## Setting the reflectance at 589 nm of Y3AlN (Pm-3m) by varying the share of Y replaced by Lu

Our question concerns Y3AlN (Pm-3m): which share of Y replaced by Lu yields a reflectance at 589 nm of 54.6 % within 0.1 %? We proceed by running r2SCAN calculations in VASP. Calculations are available only at 0, 33.3, 66.7, 83.3 and 100 %, so the answer has to be one of these settings.

A first calculation at 100 % yields 53.6 %. 66.7 % comes next, because the first run sat at an extreme of the range and fell short. It gives 54.0 %.

The step helped but was too small, so we continue to 33.3 % and find 54.6 %. We have thus reached 54.6 % within the tolerance, and the search finishes here.